# Maximum zone-centre phonon frequency without LO shift across crystals that contain hydrogen: search for a target value

We search 9 crystals that contain hydrogen for a maximum zone-centre phonon frequency without LO shift of 1895.3 cm⁻¹, within 80.0 cm⁻¹, running PBEsol in VASP on a single candidate at each step.

For each candidate, earlier calculations supply the mean nearest-neighbour distance, shown in the table that follows.

| candidate | mean nearest-neighbour distance (Å) |
|---|---|
| SrAlSiH (P3m1) | 2.1160 |
| ScH2 (fluorite) | 2.0474 |
| SrScGeH (P-6m2) | 2.4350 |
| Ca2OsH6 (Fm-3m) | 1.9008 |
| YHO2 (Pnma) | 1.4701 |
| Sr2OsH6 (Fm-3m) | 1.9388 |
| Li2HCl (R-3m) | 2.2890 |
| CaH12Br2O6 (P321) | 1.1830 |
| KCuH3 (cubic perovskite) | 1.9862 |

The choice follows a trend in earlier results for crystals that contain hydrogen: where the mean nearest-neighbour distance is larger, the maximum zone-centre phonon frequency without LO shift is mostly lower.

For the first candidate, KCuH3, the calculation yields a maximum zone-centre phonon frequency without LO shift of 1005.9 cm⁻¹. To bring the result up toward the target, we choose a smaller mean nearest-neighbour distance: YHO2 with 1.4701 Å, giving 2815.3 cm⁻¹. This is too high, so the next candidate has a larger mean nearest-neighbour distance: Ca2OsH6, at 1.9008 Å. It gives 1940.4 cm⁻¹. The search therefore ends with this crystal as the one sought.